Using VASP with PBE, I looked for the strain along [001] under uniaxial stress at which the mean nearest-neighbour distance of Sc2GeTe2Se2 (Imm2) came to 2.712 Å, allowing a deviation of 0.003 Å. The set of settings open to calculation was -3.6, -2.4, -1.2 and 0 %, and nothing else.

Starting at -2.4 %, I got 2.703 Å. The result so far was too low, and stretching a crystal usually moves its atoms apart. That pointed to -1.2 % as the next setting, which gave 2.720 Å. I stopped once it was clear that no setting would work. -2.4 % and -1.2 % are neighbours, and their results enclosed 2.712 Å, but neither came within the tolerance. A straight line through the two results crosses the target at about -1.8 %. The closest actual result was 2.720 Å, for -1.2 %.